Which of 10 crystals of space group C2/m has a minimum direct gap of 3.36 eV, within 0.20 eV? The minimum direct gap is calculated with r2SCAN in VASP, one candidate at a time. Each candidate's mean atomic mass is already available. Here they are.

\begin{tabular}{lr}
\hline
candidate & mean atomic mass (u) \\
\hline
Mg2Ge3O8 & 30.3 \\
YAl3O6 & 26.6 \\
Pb10SeS9 & 122.0 \\
In4GeO8 & 50.8 \\
Ge6Te2SeS3 & 72.2 \\
Ge3SnTe4 & 105.9 \\
MgSn2Pb3Te6 & 137.4 \\
Li2LaAlO4 & 30.5 \\
SiGe4 & 63.7 \\
Cs2SnSe3 & 103.6 \\
\hline
\end{tabular}

Earlier results for crystals of space group C2/m show that those with a higher mean atomic mass mostly have a smaller minimum direct gap, which helps guide the choice. For the first candidate, YAl3O6, the calculated minimum direct gap is 5.38 eV. That is too high, so a crystal with a higher mean atomic mass is next: Ge6Te2SeS3, whose mean atomic mass is 72.2 u. It gives 0.26 eV. A linear estimate from the last two results points to a mean atomic mass of about 44.6 u. The closest remaining candidate is In4GeO8 (50.8 u), which gives 1.92 eV. A straight line through the last two results puts the target at a mean atomic mass of about 32.2 u. Of the crystals left, Li2LaAlO4 comes nearest, at 30.5 u, and gives 3.67 eV. Result: no crystal found. The expected mean atomic mass is somewhere between 30.5 u and 50.8 u, going by the data so far and the rule used to pick candidates. No untried candidate lies in that interval. For reference, the closest value came from Li2LaAlO4: 3.67 eV.